### Screening crystals that contain tellurium by Young's modulus

This entry searches 13 crystals that contain tellurium for one with a Young's modulus of 40.57 GPa, allowing 2.00 GPa. I calculate candidates in turn with PET-MAD-S 1.6, using UPET 0.3.1.

The following table shows the volume per atom of the candidates, as obtained in earlier calculations.

```
candidate,structure,volume per atom (Å³)
Hg4Te3S,P-4m2,33.0
MgZnCd2TeS3,Pm,25.4
MgTe,wurtzite,33.8
AlInTe2,R-3m,28.6
Hg4Te3Se,P-4m2,34.1
Zn3CdTe2Se2,Fmm2,27.0
Sc4Te2Se,R-3m,24.5
Be5HgTe6,Cm,24.5
Cd4HgTe5,R3m,35.3
Zn6TeSe3S2,Pm,22.6
Mg2Cd4Te5Se,Pmm2,33.6
Hg4TeSe3,Pmm2,31.2
Ge4Sn4Te7Se,Cm,30.4
```

The choice is guided by earlier results for crystals that contain tellurium. In these, crystals with a larger volume per atom mostly have a lower Young's modulus.

I start with MgZnCd2TeS3, which gives 47.85 GPa. Too high, so I pick Zn3CdTe2Se2, whose volume per atom is larger at 27.0 Å³. Its result is 58.81 GPa. The result for Zn3CdTe2Se2 moved away from the target, against the rule of thumb, so volume per atom is not all that matters. The search continues. Since the value is too high, a larger volume per atom is needed. Ge4Sn4Te7Se has 30.4 Å³ and gives 40.48 GPa. With this, the crystal that meets the target of 40.57 GPa is found, and the search ends.